For AlRu (CsCl type), I'm looking for the pressure that gives a shortest interatomic distance of 2.563 Å ± 0.002 Å, using r2SCAN in the unnamed plane-wave code. Calculations were possible at -2, -1, 0, 0.3, 0.7, 1.5, 3, 5, 7.5 and 10 GPa, and at no other settings.

Run 1 at 0 GPa comes out at 2.583 Å. Pressure usually brings the atoms closer together. Given that the value is too high, 0.7 GPa is the sensible next setting, and it gives 2.580 Å.

A linear estimate gives about 4.67 GPa. The closest available setting is 5 GPa, with 2.564 Å. That is within the tolerance, so the search stops here.